For 10 crystals of four elements, the minimum direct gap is computed one by one with LDA using VASP 6.6.1, until a value of 0.29 eV within 0.07 eV is found. Structural relaxation was carried out in advance with PBEsol. Known values of the mean atomic mass are given for all candidates in the following table.

```
candidate   structure  mean atomic mass (u)
Al4SbAs2P          Cm                 51.31
BaCdAsF        P4/nmm                 85.92
Pb5TeSe2S2       I4mm                138.57
La2YCu3O6        C2/m                 54.45
LaNb2InO7       I-4m2                 50.14
La3YSc4O12      Im-3m                 43.87
ZnH4SN2          P2_1                 16.19
ZrHfGe2O8        Amm2                 45.25
Ba2HfTiO6        Pmm2                 59.70
ZrSnPb2O6      P4/mmm                 72.03
```

In earlier results for crystals of four elements, the mean atomic mass and the minimum direct gap mostly change in opposite directions: a higher mean atomic mass is accompanied by a smaller minimum direct gap. The choice of candidates follows this trend.

For ZrHfGe2O8, the first candidate, a minimum direct gap of 1.06 eV is calculated.

The value exceeds the target. Next, Ba2HfTiO6 is chosen for its higher mean atomic mass (59.70 u), and 2.63 eV is obtained.

The result for Ba2HfTiO6 moved away from the target, contrary to the rule of thumb, so the mean atomic mass is evidently not the only factor. The search is continued. Since the result is too high, a higher mean atomic mass is required. The candidate Pb5TeSe2S2 (138.57 u) gives 0.31 eV.

The target, 0.29 eV, is met by this crystal, which is therefore the one sought.